Aim: among 9 crystals that contain nitrogen, find one with a density of 5.2 g/cm³, within 0.1 g/cm³. Candidates are calculated one by one with WC in GPAW. Known mean atomic mass of the candidates:

| candidate | structure | mean atomic mass (u) |
|---|---|---|
| Si5PbN8 | F-43m | 32.83 |
| ScBN2 | R3m | 20.95 |
| NaCNO | R3m | 16.25 |
| ZrHfN2 | P4/mmm | 74.43 |
| VN | rock salt | 32.47 |
| ZrSi5N8 | F-43m | 24.55 |
| Ti4Al2CN | P-3m1 | 33.93 |
| Al2InSi3C3N3 | P31m | 27.59 |
| Sc2GaInN4 | P-42m | 41.31 |

The choice is guided by earlier results for crystals that contain nitrogen: a higher mean atomic mass has mostly come with a higher density.

1. The first candidate, Ti4Al2CN, gives 4.2 g/cm³.
2. Since the result falls short of the target, the next candidate is chosen with a higher mean atomic mass. This is Sc2GaInN4, with a mean atomic mass of 41.31 u, and its calculation yields 5.0 g/cm³.
3. To go up, the next choice is ZrHfN2, whose mean atomic mass of 74.43 u is higher. It gives 10.6 g/cm³.

Outcome: none. By the search rule and the results so far, the mean atomic mass should lie between 41.31 u and 74.43 u. No remaining candidate has a mean atomic mass in that interval. The nearest value came from Sc2GaInN4 (5.0 g/cm³).